For Al2O3 (R-3c), the biaxial strain in the (0001) plane giving a band gap of 9.329 eV within 0.030 eV is sought by calculation (G0W0@PBE, VASP). Structures: relaxed with PBEsol before these calculations. Available settings for the runs: -3, -2, -1 and 0 %. No other values can be run.

At -3 % the first run gives 9.499 eV. The starting setting was the end of the available range, and its value was too high. The search can move in one direction only. Next: -1 %, giving 9.111 eV. The last two runs, joined by a straight line, put the target near -2.1 %. At -2 %, the nearest setting, the result is 9.315 eV. That meets the target 9.329 eV within tolerance. Search stopped after three runs.

The table gives every run in order of execution.

```
strain (%)  band gap (eV)
-3                  9.499
-1                  9.111
-2                  9.315
```